Biaxial strain in the (010) plane as a control parameter for the strain normal to the plane of Na2Cu4S3 (C2/m)

For Na2Cu4S3 (C2/m), the biaxial strain in the (010) plane is sought at which the strain normal to the plane comes to -1.38 %, with a tolerance of 0.10 %. Each run is a PBEsol calculation in the unnamed code. Calculations are available only at -2.4, -1.2, +1.2 and +2.4 %.

At -2.4 %, the starting point, the value is 1.54 %. It is known that a crystal that is stretched in a plane usually gets thinner across it. Given a result that is too high, the search continued with +1.2 %, which gave -0.74 %. A linear estimate from the last two runs places the target near +2.2 %. The closest setting that can be used is +2.4 %, and it yields -1.36 %. This meets the target -1.38 % within the tolerance, and no further run is needed.

Every run mentioned above appears in the following table, ordered as the runs were carried out.

```
strain (%)  normal strain (%)
-2.4                     1.54
1.2                     -0.74
2.4                     -1.36
```